The aim was to find the biaxial strain in the (001) plane at which the density of TaNb4N5 (Cm) reached 9.948 g/cm³ within 0.040 g/cm³. This was determined from r2SCAN calculations in VASP. The grid of settings comprised -3, -1.5, 0, +1.5 and +3 % only.

The first run, at 0 %, gave 9.526 g/cm³.

The run so far had given a value that was too low. The next setting, -1.5 %, was taken on the side indicated because stretching a crystal usually lowers its density. It yielded 9.726 g/cm³.

A linear estimate from the last two runs placed the target near -3.2 %, so the next run was made at -3 %, the closest available setting. It gave 9.932 g/cm³.

The result met the target of 9.948 g/cm³ within the tolerance, so no further runs were made.

For reference, the runs were collected in the table below, arranged in the sequence in which they were made.

| strain (%) | density (g/cm³) |
|---|---|
| 0 | 9.526 |
| -1.5 | 9.726 |
| -3 | 9.932 |